### Setting the c-axis lattice thermal conductivity at 300 K of ZnS (wurtzite) by varying the strain along [0001] under uniaxial stress

We ask at which strain along [0001] under uniaxial stress the c-axis lattice thermal conductivity at 300 K of ZnS (wurtzite) reaches 40.21 W/(m K), within 0.20 W/(m K). We answer this with PBEsol calculations in VASP. Calculations are available only at -3, -2, -1 and 0 %.

The initial setting is -3 %. It yields 38.23 W/(m K). At the edge of the available range, the first setting gives a value below the target. The search is thus restricted to one side. Setting -1 % is tried next and yields 41.51 W/(m K).

A straight line through the last two runs reaches the target near -1.8 %. The nearest available setting is -2 %. It gives 40.28 W/(m K). This is within the tolerance, so no further run is needed.

The runs described above are collected below in the order performed.

| strain (%) | c-axis lattice thermal conductivity at 300 K (W/(m K)) |
|---|---|
| -3 | 38.23 |
| -1 | 41.51 |
| -2 | 40.28 |